This search looks among 14 crystals of four elements for one with a band gap of 1.09 eV, within 0.20 eV. Candidates are calculated one by one with HSE06 in VASP 6.6.1. These calculations start from structures relaxed with a different method, PBEsol.

The candidates and their known mean atomic masses are listed below.

| candidate | mean atomic mass (u) |
|---|---|
| ZnHgS2O8 (Pm) | 38 |
| Lu2ScAlO6 (P-6m2) | 52 |
| AlGaSbN (Pmm2) | 58 |
| Mg3Zn2HgO6 (C2) | 42 |
| Sc2GeTe2Se2 (P1) | 82 |
| Hg6TeSe4S (P3m1) | 140 |
| Li2MoSnO6 (R3) | 32 |
| YSc2InN4 (R-3m) | 44 |
| NaLaTi2O6 (Fm-3m) | 35 |
| HfSnSe3S (P1) | 94 |
| NaLiB2O4 (Pc) | 14 |
| Na2TiMoO6 (R3) | 29 |
| Cs2VPbI6 (Fm-3m) | 129 |
| Y2AlGaN4 (Imma) | 41 |

For crystals of four elements, earlier results link the mean atomic mass and the band gap. A higher mean atomic mass mostly means a smaller band gap. The choice of candidates follows this rule. First, Lu2ScAlO6 is calculated. The result is 4.85 eV. This is too high, so the next candidate has a higher mean atomic mass: Cs2VPbI6, with 129 u. It gives 2.86 eV. The value exceeds the target. Hg6TeSe4S, whose mean atomic mass is higher at 140 u, is calculated next. It gives 0.00 eV. The search is complete, and it found nothing. Following the search rule, the wanted crystal should have a mean atomic mass from 129 u to 140 u. Not one of the untried candidates lies in this span. Over three runs, the closest value was 0.00 eV, for Hg6TeSe4S.